Goal: find, among 13 sheets that contain zirconium, a crystal whose ionisation energy is within 0.05 eV of 7.24 eV. The ionisation energy of each candidate is calculated separately with HSE06 in VASP 6.6.1. The structures had been relaxed with r2SCAN before these calculations. For each candidate, the band gap is known from earlier calculations:

| candidate | band gap (eV) |
|---|---|
| ZrHf2TiS8 | 1.7 |
| ZrSe2 | 1.3 |
| ZrTiSn2S8 | 1.0 |
| ZrS3 | 2.1 |
| ZrHfSn2Se8 | 1.3 |
| Zr2TeSeS2 | 0.6 |
| ZrO2 | 6.1 |
| ZrSnS4 | 1.2 |
| Zr2HfTiS8 | 1.7 |
| Zr2Se3S | 1.4 |
| Zr4TeSe3S4 | 1.0 |
| Zr3TiS8 | 1.6 |
| ZrHfSn2S8 | 2.2 |

Among sheets that contain zirconium, a larger band gap has mostly gone with a higher ionisation energy in earlier results, and the search uses this as a guide.

1. Candidate 1, Zr2Se3S, yields 6.35 eV.
2. Below target, so the search moves to ZrHfSn2S8, with a larger band gap (2.2 eV), and obtains 7.23 eV.

This is the crystal the search was looking for.